Target: a formation energy of -1.56 eV/atom, within 0.09 eV/atom. The candidates are 11 crystals of space group R3. We run PBEsol calculations in Quantum ESPRESSO 7.5, one crystal after another.

The table below shows the volume per atom for each candidate. These values come from earlier calculations.

| candidate | volume per atom (Å³) |
|---|---|
| Ir3RuSi3Ge | 13.3 |
| ZnCdSi2O6 | 9.8 |
| Li7ZrO6 | 9.6 |
| ScAlGa2S6 | 18.4 |
| ScAl2BiO6 | 10.3 |
| VIn3O6 | 11.9 |
| Mg2SiGeSe6 | 21.7 |
| ScAlGaInS6 | 19.3 |
| Mg2TiSiO6 | 9.5 |
| Li7BiO6 | 9.8 |
| Al4GaIn3O12 | 9.9 |

Earlier results for crystals of space group R3 show a trend. Those with a larger volume per atom mostly have a higher formation energy. We use this to guide the choice.

First up is Al4GaIn3O12, with a formation energy of -2.36 eV/atom.

Below target. The next choice is Ir3RuSi3Ge, with a larger volume per atom of 13.3 Å³. Its result is -0.51 eV/atom.

A linear estimate from the last two points suggests a volume per atom near 11.4 Å³. The closest remaining crystal is VIn3O6, at 11.9 Å³. The result is -1.77 eV/atom.

After three runs, the search ends without a match. The results point to a volume per atom between 11.9 Å³ and 13.3 Å³ for the wanted crystal. No candidate left to try has a volume per atom in that window. The nearest value came from VIn3O6, with -1.77 eV/atom.